Picking a crystal with a given effective electron mass from crystals of three elements

The question here is which of 13 crystals of three elements has an effective electron mass of 0.767 mₑ, within 0.030 mₑ. We calculate the effective electron mass for one candidate at a time with r2SCAN in VASP 6.6.1.

Earlier calculations give the minimum direct gap for each candidate:

```
candidate                 minimum direct gap (eV)
Sr3SiO (Imma)                                0.41
SrHfO3 (P6_3/mmc)                            4.28
GaAuS2 (I-42d)                               0.34
HfAlAu (half-Heusler)                        0.99
Ga2TeS2 (I4_1md)                             2.59
LuYO3 (cubic perovskite)                     1.20
HfSiO4 (Fmmm)                                4.83
AlGa2As3 (P6_3mc)                            1.22
GaBO3 (R-3c)                                 4.99
ScAgS2 (P3m1)                                2.30
TiGeO4 (P-4m2)                               2.76
Y2Hf2O7 (C2/m)                               5.07
NaSrAs (half-Heusler)                        1.97
```

For crystals of three elements, earlier results suggest that the minimum direct gap and the effective electron mass tend to rise together: a larger minimum direct gap mostly means a larger effective electron mass. That guides which candidate to try.

The first candidate, Ga2TeS2, gives 0.426 mₑ.

Since that falls short, we go for a larger minimum direct gap. HfSiO4, with a minimum direct gap of 4.83 eV, gives 0.759 mₑ.

The result falls inside the tolerance, so this crystal is the one we were after.